The search covers 9 crystals that contain nitrogen, looking for a band gap of 0.79 eV within 0.03 eV. I calculated the band gap for one candidate at a time, with revTPSS in VASP 6.6.1. For the crystal structures, a relaxation with another method, PBE, was done first.

For each candidate, the mean atomic mass is already known, as listed below.

| candidate | structure | mean atomic mass (u) |
|---|---|---|
| Li2SnN2 | P-3m1 | 32.12 |
| Hf2CN | C2/m | 95.75 |
| YSc4B2N7 | Cm | 27.74 |
| YSc3Al4N8 | R-3m | 27.73 |
| Ga2In4As3N3 | Cm | 72.13 |
| AlGa2BiN4 | Pm | 53.93 |
| Al2GaSb2N | Imm2 | 63.54 |
| YSc2GaN4 | I-4m2 | 38.07 |
| AlInBN3 | P3m1 | 32.44 |

A helpful pattern from earlier work on crystals that contain nitrogen is that those with a higher mean atomic mass mostly have a smaller band gap. We can use that to decide which candidate to try. For the first run I took Li2SnN2, and the result is 1.81 eV. This is more than the target, which points toward a higher mean atomic mass. Ga2In4As3N3, with 72.13 u, gives 0.00 eV. A straight line through the last two results puts the target at a mean atomic mass of about 54.67 u. Of the crystals left, AlGa2BiN4 comes nearest (53.93 u), and it gives 0.00 eV. That is too low, so the next candidate should have a lower mean atomic mass: AlInBN3, with a mean atomic mass of 32.44 u. It gives 0.79 eV. That is close enough to 0.79 eV, so the search stops with this crystal.